### Finding the biaxial strain in the (001) plane that gives MoSi2 (I4/mmm) a target strain normal to the plane

For MoSi2 (I4/mmm), the strain normal to the plane should come to 0.384 %, within 0.070 %. Calculations with PBEsol in VASP 6.6.1 determine the biaxial strain in the (001) plane needed. Calculations are available only at the following settings: -2, -1, +1 and +2 %.

The first run, at -2 %, gives 0.816 %.

So far the result is too high. It is known that a crystal that is stretched in a plane usually gets thinner across it. The search therefore continues with -1 % and obtains 0.388 %. The search is complete, since the result now meets the target of 0.384 % within the tolerance. It used two runs.